## Determination of the strain along [1-100] under uniaxial stress at which WS2 (P6_3/mmc) attains a specified transverse strain

At which strain along [1-100] under uniaxial stress does the transverse strain of WS2 (P6_3/mmc) come to -0.244 %, to within 0.030 %? This is answered here by PBE+D3(BJ) calculations using VASP 6.6.1. Calculations are available only at the settings -1.5, -0.75, +0.75 and +1.5 %.

At +0.75 %, a value of -0.126 % is obtained.

A value that is too high has been obtained up to this point. Given that a crystal that is stretched in one direction usually shrinks across it, the next run is made at +1.5 %. The result is -0.246 %.

The tolerance is met, and no further runs are needed. In all, two runs were made.